**Finding the biaxial strain in the (001) plane that gives Sr2MgWO6 (I4/m) a set mean nearest-neighbour distance**

We sought the biaxial strain in the (001) plane at which the mean nearest-neighbour distance of Sr2MgWO6 (I4/m) reached 2.0718 Å to within 0.0005 Å, using PBEsol calculations in VASP 6.6.1. The available runs covered -1, 0, +1 and +2 % and no other settings.

The search began at −1 %, with a result of 2.0627 Å. The value was too low. Since stretching a crystal usually moves its atoms apart, the next run used +1 %, which gave 2.0721 Å. It was within the tolerance, so the search stopped there.